Ga2O3 (C2/m): setting the band gap by means of strain along [010] under uniaxial stress

At which strain along [010] under uniaxial stress does Ga2O3 (C2/m) attain a band gap of 2.089 eV, within a tolerance of 0.008 eV? Calculations with LDA in CP2K are used to answer this. Calculations are available only at the following settings: 0, +1.2, +2.4 and +3.6 %.

A first calculation is carried out at 0 %. It gives 2.252 eV. At the extreme setting used first, the computed value is too high. The remaining settings lie on a single side, and +1.2 % is taken next. It gives 2.211 eV. The change was in the correct direction but insufficient. Continuing to +2.4 % gives 2.151 eV. The straight line through the two latest results crosses the target at about +3.6 %. Accordingly, the next run is made at +3.6 %, the closest available setting. It gives 2.089 eV. As this lies within the tolerance, the search terminates here.